Searching crystals that contain zinc for a target bulk modulus

Which of 12 crystals that contain zinc has a bulk modulus of 59.16 GPa, within 3.00 GPa? You calculate the bulk modulus for one candidate at a time with MACE-MPA-0 in MACE. We start from known values. The next table gives the formation energy of each candidate from earlier work.

| candidate | formation energy (eV/atom) |
|---|---|
| ZnCuTeS (R3m) | -0.38 |
| Zn5CdTeS5 (P3m1) | -0.68 |
| ZnCd2O3 (C2/m) | -1.21 |
| Zn4TeSeS2 (P3m1) | -0.66 |
| Mg3ZnO4 (Cmmm) | -2.49 |
| Mg3Zn5Se8 (Pm) | -0.91 |
| ZnHg3Se2S2 (Cm) | -0.30 |
| Zn3CdTe2O2 (P-4m2) | -0.76 |
| Zn2HgS3 (P3m1) | -0.56 |
| ZnCdSn2O4 (Pm) | -1.29 |
| Zn4Cd3CuO8 (Cm) | -1.25 |
| Zn2Cd2HgS5 (R3m) | -0.58 |

Earlier results for crystals that contain zinc show that a higher formation energy mostly goes with a lower bulk modulus. We use this to choose the next candidate. ZnHg3Se2S2 comes first, with a bulk modulus of 46.86 GPa. The result lies below the target. You move to a lower formation energy and pick Zn2HgS3 (-0.56 eV/atom), which yields 59.98 GPa. The value is close enough to 59.16 GPa, so this crystal is the answer.